**Selecting from crystals that contain zinc by their densities**

This section searches 10 crystals that contain zinc for a crystal with a density of 4.74 g/cm³, to within 0.06 g/cm³. Each candidate in turn is calculated in the unnamed plane-wave code with r2SCAN.

As a guide, the known mean atomic mass of each candidate is collected in the table that follows.

| candidate | structure | mean atomic mass (u) |
|---|---|---|
| Zn3CdSe2S2 | P3m1 | 66.33 |
| ZnAl | Fd-3m | 46.18 |
| MgZn2O3 | P6_3mc | 33.84 |
| TiZnN2 | P3m1 | 35.32 |
| Zn2CdC3N6 | C2/m | 30.27 |
| V2Zn5Pt | C222 | 77.98 |
| ZnCd2TeS2 | Cm | 80.32 |
| SrZnO2 | Cmcm | 46.25 |
| SrZnCuGe2 | I-4m2 | 72.36 |
| ZnGaAsS | R3m | 60.52 |

Among crystals that contain zinc, a higher mean atomic mass has mostly gone together with a higher density in earlier results, and the search makes use of this.

1. For Zn3CdSe2S2, the first candidate, the calculation gives 4.89 g/cm³.
2. The result lies above the target. The next candidate therefore has a lower mean atomic mass, namely ZnGaAsS at 60.52 u, and gives 4.73 g/cm³.

This crystal is the one sought, and the search ends after two runs.